## Tuning the density of Ti3Cu4 (I4/mmm) through the biaxial strain in the (001) plane

The aim of this part of the work was to locate the biaxial strain in the (001) plane for which the density of Ti3Cu4 (I4/mmm) equals 6.68 g/cm³ within a tolerance of 0.02 g/cm³. The calculations were carried out with r2SCAN in VASP. Since runs are possible only at -2.4, -1.2, 0, +1.2 and +2.4 %, the answer is restricted to these values.

The first calculation, at 0 %, gives 6.87 g/cm³.

It is known that stretching a crystal usually lowers its density. As the current result was too high, this pointed to +1.2 % as the next setting, and the run there gave 6.77 g/cm³.

Drawing a straight line through the last two points suggests that the target is reached at roughly +2.3 %. At the nearest available setting, +2.4 %, the calculation yields 6.68 g/cm³.

The result is thus within the tolerance, and the search concluded after three runs in total.